Out of 11 crystals that contain hydrogen, which one has a bulk modulus of 83 GPa (within 5 GPa)? To find out, we calculated the bulk modulus for the candidates one after the other, using PBE+D3(BJ) in VASP 6.6.1.

For each candidate, the formation energy is known from previous calculations:

```
candidate	formation energy (eV/atom)
CdH2O2 (P-3m1)	-1.07
Ga3P3H2 (R3m)	-0.21
LiHO (R3m)	-1.58
AlHO2 (Pmn2_1)	-2.36
LiHO (P4/nmm)	-1.62
CaMgH4O4 (C2/m)	-1.86
AlHO2 (Pnnm)	-2.35
SrCaH4 (P4/mmm)	-0.57
AlHO2 (Pmmn)	-2.32
SrCaH4 (P4/nmm)	-0.57
CdH2O2 (Cm)	-1.09
```

Among crystals that contain hydrogen, earlier results show that a lower bulk modulus is mostly found where the formation energy is higher. This guided our choice.

1. We started with CdH2O2 (Cm), which gives 64 GPa.
2. This is too low, so next we tried a crystal with a lower formation energy: LiHO (R3m), whose formation energy is −1.58 eV/atom. It gives 53 GPa.
3. With LiHO (R3m) the value moved the wrong way, even though the rule of thumb said otherwise. The formation energy alone does not settle it, so we went on. With the result below the target, CaMgH4O4 is selected next for its lower formation energy of −1.86 eV/atom. This yields 48 GPa.
4. Against our rule of thumb, CaMgH4O4 ends up further from the target. This shows that the formation energy is not the only thing that counts, so we continued the search. To bring the value up, the next candidate needs a lower formation energy. That is AlHO2 (Pmmn), with −2.32 eV/atom, which gives 86 GPa.

This crystal fits the target of 83 GPa, and the search ends after four runs.